## Locating a crystal with a chosen ionisation energy among films that contain aluminium

We searched 13 films that contain aluminium for an ionisation energy of 6.259 eV (within 0.050 eV). The ionisation energy of each candidate was computed in turn with HSE06 in the unnamed plane-wave code. All structures were taken from an earlier relaxation with r2SCAN.

For reference, the table below lists the band gap of each candidate, taken from earlier calculations.

| candidate | crystal structure | film | band gap (eV) |
|---|---|---|---|
| AlGa2In2Sb5(11-20) | R3m | 6.8 Å | 0.64 |
| Al3GaP2N2(11-20) | P3m1 | 8.7 Å | 1.88 |
| AlGa4As5(11-20) | R3m | 8.0 Å | 1.68 |
| AlGaIn3Sb5(11-20) | R3m | 9.0 Å | 1.30 |
| AlP(10-10) | wurtzite | 16.7 Å | 2.53 |
| AlN(110) | zinc blende | 13.9 Å | 3.96 |
| AlInP2(11-20) | R3m | 9.9 Å | 1.74 |
| Al2CuAsSe2(100) | I-4m2 | 3.9 Å | 1.82 |
| GaAlN2(11-20) | R3m | 7.8 Å | 3.14 |
| LaAlO3(11-20) | R-3c | 10.7 Å | 5.20 |
| Al3InBAs5(11-20) | R3m | 5.9 Å | 0.61 |
| AlGa2InSb4(11-20) | R3m | 11.0 Å | 1.08 |
| BaAlGeF(101) | P4/nmm | 7.7 Å | 0.35 |

For films that contain aluminium, earlier results indicate that the ionisation energy is mostly higher where the band gap is larger. We rely on this when choosing candidates.

Calculating AlGa4As5(11-20) first, we find an ionisation energy of 5.467 eV. This is too low, so we turn to a crystal with a larger band gap: AlP(10-10), whose band gap is 2.53 eV. It gives 6.150 eV. A linear estimate from the two latest results points to a band gap around 2.67 eV, and GaAlN2(11-20) (3.14 eV) is the nearest candidate still left. It gives 6.253 eV. That result lies within the tolerance, which makes this crystal the one sought. The search took three runs in total.